Aim: among 11 crystals that contain silicon, find one with a density of 5.33 g/cm³, within 0.20 g/cm³. Candidates are calculated one by one with PET-OMAD-S in UPET 0.3.1.

Each candidate's mean atomic mass is known beforehand and listed below.

```
candidate           mean atomic mass (u)
Si4Ge3Pb2C3 (P3m1)                  65.1
Ta6SiSn (Pm-3)                     154.1
Mg4SiGe (P4/mmm)                    33.0
HfNiSi4 (R-3m)                      58.3
Ta2WSi3C6 (P3m1)                    58.5
TiSiGe2N4 (I-4)                     34.7
SiGe6C5 (Cm)                        43.7
Si6GeSn4C (P-4m2)                   60.7
Zr3Si3P8 (P-6)                      43.3
Si3Ge3C2 (Cm)                       40.8
Si10GeSn (Cm)                       39.3
```

The choice is guided by earlier results for crystals that contain silicon: a higher mean atomic mass has mostly come with a higher density.

Starting with HfNiSi4, the calculated density is 6.34 g/cm³.

To come down, the next choice is SiGe6C5, whose mean atomic mass of 43.7 u is lower. It gives 5.43 g/cm³.

This crystal is the one the search was looking for.